## Determination of the biaxial strain in the (0001) plane required for a target mean nearest-neighbour distance in Zr3CN2 (P-3m1)

The biaxial strain in the (0001) plane at which the mean nearest-neighbour distance of Zr3CN2 (P-3m1) reaches 2.3027 Å, within 0.0020 Å, was determined from PBEsol calculations performed with VASP. Runs can be performed only at the settings -2, -1, 0, +1 and +2 %, and no intermediate values are accessible.

At 0 %, a value of 2.2841 Å was obtained. The value obtained so far was too low. Since stretching a crystal usually moves its atoms apart, the search moved to +1 %, which gave 2.2937 Å. A straight line through the last two runs reaches the target at about +1.9 %. The nearest available setting, +2 %, gave 2.3037 Å. Agreement within the tolerance was thereby reached after three runs, and the search was ended.